### Finding the share of Te replaced by Se that sets the lattice parameter c of AlAgTe2 (I-42d)

At which share of Te replaced by Se does the lattice parameter c of AlAgTe2 (I-42d) reach 11.5135 Å, within 0.0500 Å? Calculations with PBEsol in VASP answer this. Only the values 0, 50, 75 and 100 % can be sampled in the calculations.

The starting point is 100 %. It gives 11.0365 Å.
Run one used the outermost setting, and the value came out too low. The remaining settings are all on one side. The search moved to 50 %. This run gave 11.5253 Å.
This is within the tolerance of the target. The search ends here.
The runs, interpolated, place an exact 11.5135 Å at about 51.2 %.